## Selecting crystals of the CsCl type by their elastic constant C44: a worked example

We search 10 crystals of the CsCl type for one with an elastic constant C44 of 55.90 GPa, within 4.00 GPa. One candidate at a time is calculated with r2SCAN in the unnamed code.

The following table gives the mean nearest-neighbour distance of the candidates, taken from earlier calculations.

| candidate | mean nearest-neighbour distance (Å) |
|---|---|
| FeMo | 2.6134 |
| LuAu | 3.0347 |
| TiCo | 2.5868 |
| BePd | 2.4359 |
| AlCo | 2.4450 |
| LiAg | 2.7201 |
| AlNi | 2.4798 |
| CdPd | 2.8037 |
| MgAg | 2.8620 |
| RuSi | 2.5221 |

Among crystals of the CsCl type, a larger mean nearest-neighbour distance mostly goes with a lower elastic constant C44, as earlier results show. We use this to choose among the candidates.

We start with FeMo, which gives 100.76 GPa. The value exceeds the target, so a crystal with a larger mean nearest-neighbour distance comes next. For MgAg, with 2.8620 Å, the result is 54.43 GPa. The result lies within the tolerance around the target, which makes this crystal the answer to the search.